Finding the volume per atom that gives B (bcc) a set pressure

Using PBEsol in the unnamed plane-wave code, we searched for the volume per atom giving a pressure of -2.8 GPa for B (bcc), to within 1.0 GPa. Only the settings 6.069, 6.144, 6.554 and 6.797 Å³ were accessible to the calculations.

Starting at 6.069 Å³, we obtained 0.0 GPa. 6.144 Å³ came next and gave -3.0 GPa. It was chosen because the value had been too high and a smaller volume means a higher pressure. The value was within the tolerance, which ended the search.